Which biaxial strain in the plane normal to [111] gives Cs2AgBiBr6 (Fm-3m) a shortest interatomic distance of 2.680 Å, within 0.001 Å, is the question here, and calculations with LDA in the unnamed code settle it. Only the settings -2.5, -1.88, -1.25, -0.63 and 0 % enter the calculations, so the answer must come from among them.

We begin at −0.63 % and obtain 2.684 Å.
The search now has a value that is too high. Because stretching a crystal usually moves its atoms apart, it turns to −1.25 %, and this run produces 2.680 Å.
This is within the tolerance of the target value, so the search ends.